This section finds, by PBEsol calculations in VASP, the share of O replaced by S at which the volume per atom of Mg2ZnCdO4 (Pm) comes within 0.500 Å³ of 12.610 Å³. Calculations are available only at 0, 25, 50, 75 and 100 %.

An initial calculation at 25 % gives 14.830 Å³. The value exceeds the target. One run does not show which way to go, so the next is at 75 %, giving 19.535 Å³. By a linear estimate from the two latest runs, the target lies at about 1 %. The run is made at 0 %, the nearest possible setting, and gives 12.875 Å³. The deviation from the target 12.610 Å³ is within the tolerance, so the search stops here.

The following table lists all runs, ordered by time of execution.

| share replaced (%) | volume per atom (Å³) |
|---|---|
| 25 | 14.830 |
| 75 | 19.535 |
| 0 | 12.875 |